## Notes on biaxial strain in the (11-20) plane and the target in-plane stress of HgS (P3_221)

Question: at which biaxial strain in the (11-20) plane does the in-plane stress of HgS (P3_221) reach 0.67 GPa, within 0.07 GPa? Calculations with rev-vdW-DF2 in Quantum ESPRESSO are used to find out. We can set up runs at -1.5, -0.75, +0.75 and +1.5 % and at no other setting.

Starting at -0.75 %, the calculation gives -0.36 GPa.

So far the value is too low. Known from physics: more stretching needs more tensile stress. Next run uses +1.5 % and gives 0.63 GPa.

This meets the target of 0.67 GPa. Search ends.